This search looks among 10 crystals of three elements for one with an elastic constant C13 of 37 GPa, within 2 GPa. Candidates are calculated one by one with r2SCAN+rVV10 in VASP 6.6.1. The table below shows the volume per atom for each candidate. The values come from earlier calculations.

\begin{tabular}{lrr}
\hline
candidate & structure & volume per atom (Å³) \\
\hline
InAlSb2 & P-4m2 & 31.887 \\
HgCdTe2 & P4/mmm & 27.809 \\
Cd2SeS & P-4m2 & 26.842 \\
Hf3Se5S & P3m1 & 24.696 \\
Sc2Te2Se & R-3m & 27.604 \\
GaTlSe2 & I4/mcm & 25.910 \\
Ga3P2N & P3m1 & 17.068 \\
BPO4 & I-4 & 10.296 \\
ZrGeO4 & I-4m2 & 12.410 \\
InGeTe3 & P-31m & 32.002 \\
\hline
\end{tabular}

Earlier results for crystals of three elements show a trend. Those with a larger volume per atom mostly have a lower elastic constant C13. We use this to guide the choice.

The first candidate is ZrGeO4. Its elastic constant C13 comes out at 151 GPa. The value exceeds the target. InGeTe3, whose volume per atom is larger at 32.002 Å³, is calculated next. It gives 10 GPa. The last two results, on a straight line, put the target near 28.250 Å³ in volume per atom. The nearest remaining candidate, HgCdTe2 (27.809 Å³), gives 36 GPa. This is the crystal we were looking for. No more candidates are needed.